# A target minimum direct gap among crystals of space group P3m1

We search 14 crystals of space group P3m1 for one with a minimum direct gap of 6.4 eV, within 0.1 eV. One candidate at a time is calculated with r2SCANh in VASP. All structures had first been relaxed with r2SCAN. The properties were then calculated with another method. Below, the candidates are listed together with their mean atomic mass, which is known beforehand.

```json
[
  {"candidate": "AlIn3As3N", "mean atomic mass (u)": 76},
  {"candidate": "AlIn5As3P3", "mean atomic mass (u)": 77},
  {"candidate": "AlGa4InAs6", "mean atomic mass (u)": 73},
  {"candidate": "Mg2SeS", "mean atomic mass (u)": 40},
  {"candidate": "Zn2Cd2TeS3", "mean atomic mass (u)": 72},
  {"candidate": "ScAlN2", "mean atomic mass (u)": 25},
  {"candidate": "AlBN2", "mean atomic mass (u)": 16},
  {"candidate": "AlGa4InN6", "mean atomic mass (u)": 42},
  {"candidate": "InBN2", "mean atomic mass (u)": 38},
  {"candidate": "AlGa4InP6", "mean atomic mass (u)": 51},
  {"candidate": "Cd2SeS", "mean atomic mass (u)": 84},
  {"candidate": "Cd4Se3S", "mean atomic mass (u)": 90},
  {"candidate": "AlGa4InSb6", "mean atomic mass (u)": 96},
  {"candidate": "Zn2SeS", "mean atomic mass (u)": 60}
]
```

For crystals of space group P3m1, earlier results give a useful rule: when the mean atomic mass is higher, the minimum direct gap is mostly smaller. The choice below follows this rule. We start with Cd2SeS, which gives 1.8 eV. The value is short of the target, so a crystal with a lower mean atomic mass comes next. For AlBN2, with 16 u, the result is 6.5 eV. No further crystals need to be checked, because this result is within the tolerance. This crystal is the one that was looked for.